**Searching crystals of space group R3m that contain ruthenium for a target minimum optical phonon frequency**

Which of 11 crystals of space group R3m that contain ruthenium has a minimum optical phonon frequency of 66 cm⁻¹, within 2 cm⁻¹? The minimum optical phonon frequency is calculated with PET-OMat-S in UPET, one candidate at a time. The following table lists the bulk modulus of each candidate, taken from earlier calculations.

| candidate | bulk modulus (GPa) |
|---|---|
| CoNiRu2Si8 | 156.25 |
| Nb3V3Ru2 | 209.55 |
| CoPdRu2Si8 | 152.37 |
| CoRu3Mo3 | 246.21 |
| Co3NiRu | 198.04 |
| Sc3HfRu8 | 199.52 |
| Co2PdRuSi8 | 141.47 |
| Ni2PtRu2Si10 | 147.81 |
| Co3Ni3Ru | 187.62 |
| Ti2Al3PtRu4 | 204.00 |
| CoPtRu2Si8 | 161.45 |

In earlier results for crystals of space group R3m that contain ruthenium, a higher minimum optical phonon frequency is mostly found together with a higher bulk modulus. This helps in picking the next candidate.

For the first candidate, Co2PdRuSi8, the calculated minimum optical phonon frequency is 60 cm⁻¹. The result is too low. Turning to a higher bulk modulus, the next candidate is CoPdRu2Si8 (152.37 GPa), which gives 59 cm⁻¹. Against the rule of thumb, CoPdRu2Si8 took the result further from the target. The bulk modulus is therefore not all that matters, and the search proceeds. With the value too low, a candidate with a higher bulk modulus follows. CoPtRu2Si8, whose bulk modulus is 161.45 GPa, gives 54 cm⁻¹. With CoPtRu2Si8, the result moved in the wrong direction, so the bulk modulus does not fully determine the outcome. The search continues from here. With the value too low, a candidate with a higher bulk modulus follows. Co3Ni3Ru, whose bulk modulus is 187.62 GPa, gives 66 cm⁻¹. This is the crystal sought, since its result meets the target of 66 cm⁻¹.